Of 9 crystals that contain phosphorus, which reaches a band gap of 0.6 eV (tolerance 0.1 eV)? Each candidate is calculated in turn with HISS+SOC in the unnamed code. All structures had been relaxed with r2SCAN prior to the calculations. Known in advance for all candidates: the mean atomic mass.

| candidate | mean atomic mass (u) |
|---|---|
| Mg2Ge2Sb3P (C2) | 73.8 |
| GaIn3P4 (Pmm2) | 67.3 |
| Ta2P3 (P-6m2) | 91.0 |
| Zn2Ge2Sb3P (C2) | 84.0 |
| W2P3 (P-6m2) | 92.1 |
| ZnGeP2 (I-42d) | 50.0 |
| Mo2P3 (P-6m2) | 57.0 |
| Ga3B2P5 (R3m) | 38.6 |
| Ga2InAs2P (P3m1) | 72.5 |

Among crystals that contain phosphorus, those with a higher mean atomic mass have mostly had a smaller band gap in earlier results. The choice follows this trend.

1. Run 1: Mg2Ge2Sb3P. Result 1.3 eV.
2. A higher mean atomic mass should lower the result. Candidate Ta2P3 (91.0 u) gives 0.0 eV.
3. Linear estimate from the last two results: mean atomic mass about 83.1 u. Closest remaining candidate Zn2Ge2Sb3P (84.0 u) gives 0.8 eV.

Search ended without a match after three runs. From the results so far and the search rule, the wanted crystal should have a mean atomic mass between 84.0 u and 91.0 u, but no untried candidate falls in that range. Closest result: Zn2Ge2Sb3P, at 0.8 eV.